Task: which of 12 crystals that contain indium has a maximum zone-centre phonon frequency without LO shift of 211 cm⁻¹, within 20 cm⁻¹? We calculate the maximum zone-centre phonon frequency without LO shift with PET-OMat-S+D3(BJ) in UPET, one candidate at a time.

Earlier calculations provide one more number per candidate, the mean nearest-neighbour distance. See the table.

| candidate | structure | mean nearest-neighbour distance (Å) |
|---|---|---|
| InSb3Te4Se2 | Cm | 2.9307 |
| Ga2In2Sb2AsP | Pm | 2.5149 |
| AlGa4InAs6 | R3 | 2.4719 |
| ScIn5N6 | P31m | 2.1390 |
| In3Sb3Te5Se4 | Cm | 2.8498 |
| ScAlInN3 | Imm2 | 2.1247 |
| Ga3InSbAs3 | Cm | 2.5036 |
| ScInTeSe2 | R3m | 2.7510 |
| InBAsN | Amm2 | 1.7304 |
| Ga5InAs6 | P3m1 | 2.4791 |
| InBi2SbTe6 | Cm | 3.0190 |
| AlGa4InN6 | R3 | 1.9429 |

We use a trend from earlier results. In crystals that contain indium, a larger mean nearest-neighbour distance usually comes with a lower maximum zone-centre phonon frequency without LO shift. Candidate 1 is Ga2In2Sb2AsP. We get a maximum zone-centre phonon frequency without LO shift of 308 cm⁻¹. Too high. We move to a larger mean nearest-neighbour distance and choose ScInTeSe2, whose mean nearest-neighbour distance is 2.7510 Å. The result is 246 cm⁻¹. We draw a straight line through the last two results. It points to a mean nearest-neighbour distance of about 2.8843 Å. The closest remaining crystal is In3Sb3Te5Se4 (2.8498 Å). Its result is 180 cm⁻¹. The target was 211 cm⁻¹. Based on the results and the rule behind the search, the mean nearest-neighbour distance of the wanted crystal should lie between 2.7510 Å and 2.8498 Å. No candidate left to try has a mean nearest-neighbour distance there. The nearest value came from In3Sb3Te5Se4: 180 cm⁻¹.